### The volume per atom of GaInAsP (Cm) as a function of biaxial strain in the (001) plane

The question here: at what biaxial strain in the (001) plane does the volume per atom of GaInAsP (Cm) reach 24.306 Å³, within 0.030 Å³? We answer it with PBE calculations in VASP 6.6.1. In this set of calculations, runs are possible at -2.25, -1.5, -0.75 and 0 % and nowhere in between.

Our first calculation is at 0 %, and it gives 24.984 Å³. The current value is too high. From physics, stretching a crystal usually gives it more volume, so the search moves on to −1.5 %. The result is 24.521 Å³. A straight line through the last two runs reaches the target at about −2.20 %. The nearest available setting is −2.25 %, and it gives 24.292 Å³. This is within the tolerance, and no further runs are needed.